The question is which strain along [100] under uniaxial stress gives Sr2TiNbO6 (P4/mmm) a volume per atom of 13.052 Å³, within 0.010 Å³. It is answered by calculations with MACE-MPA-0, carried out in MACE 0.3.16. Calculations are available only at the following settings: -1.6, -0.8, 0, +0.8 and +1.6 %.

A first calculation at 0 % gives 12.992 Å³. As the result to date is too low, and because stretching a crystal usually gives it more volume, the search moves to +1.6 %. This gives 13.107 Å³. A straight line through the last two runs reaches the target at about +0.83 %. The nearest available setting is +0.8 %, which gives 13.049 Å³. This value is acceptable, being within the tolerance, and the search concludes with three runs in all.